The aim was to find the pressure at which CaIrO3 (Cmcm) has a lattice parameter a of 3.1712 Å, to within 0.0030 Å, using PET-OMat-S calculations in UPET 0.3.1. The available runs are restricted to 0, 4, 8, 12 and 16 GPa, and intermediate settings were not computed.

The search began at 0 GPa, where the value is 3.2189 Å. It is known that pressure usually shortens the lattice parameters. As the value so far is too high, the search turned to 4 GPa, where the result was 3.1989 Å. A linear estimate from the last two runs points to about 9.5 GPa. We used 8 GPa, as near to this as possible, and found 3.1809 Å. A straight line through the last two runs reaches the target at about 10.2 GPa. The nearest available setting is 12 GPa, which gives 3.1642 Å. Between the neighbouring settings 8 GPa and 12 GPa the result crosses the target of 3.1712 Å, but neither lies within the tolerance, so no available setting fits. Of the two, 12 GPa comes closest with 3.1642 Å, and a linear estimate puts the target at about 10.3 GPa.